The question is at what pressure the volume per atom of Be4I5Br3 (P1) reaches 28.3 Å³, to within 0.2 Å³. It is answered by calculations with PET-MAD-S 1.6+D3(BJ) in UPET 0.3.1. We can run at 0, 0.5, 1 and 1.5 GPa and at no other settings.

First run at 0 GPa: 31.7 Å³. 1 GPa was chosen next because pressure lowers the volume per atom and the last value was too high. It comes out at 29.2 Å³. By a linear estimate the target sits at about 1.36 GPa, so the next run is at the nearest available setting, 1.5 GPa. Result: 28.4 Å³. Inside the tolerance, so no further runs are needed. Three runs in all.